Target: an ionisation energy of 4.650 eV for PbSe (rock salt), within 0.010 eV, reached by adjusting the thickness of a film with (110) faces. Method: PBE, in PySCF. Structural relaxation was not part of these runs. It had been done before, with LDA. Within this protocol, a run can be made at each of 4.4, 8.7, 13.1 and 17.4 Å, and at no setting outside this list.

The first run, at 8.7 Å, gives 4.506 eV.

The value lies below the target, and a single point does not tell the direction, so we try 4.4 Å next and obtain 4.655 eV.

The result lies close enough to the target of 4.650 eV, and the search stops after two runs.